Which pressure gives LaLuRu6Si4 (P6/mmm) a mean nearest-neighbour distance of 2.5135 Å? A result within 0.0009 Å counts as a hit. Runs are made with PET-OMAD-S in UPET. The calculations can be done only at 0, 1.5, 3 and 4.5 GPa.

The first setting tried is 0 GPa. It yields 2.5309 Å. So far the result is too high. Since pressure usually brings the atoms closer together, we move to 3 GPa. The result is 2.5187 Å. A linear estimate from the last two runs points to about 4.3 GPa. We take the nearest setting, 4.5 GPa. The result is 2.5129 Å. This result matches 2.5135 Å within the tolerance. So the search is complete.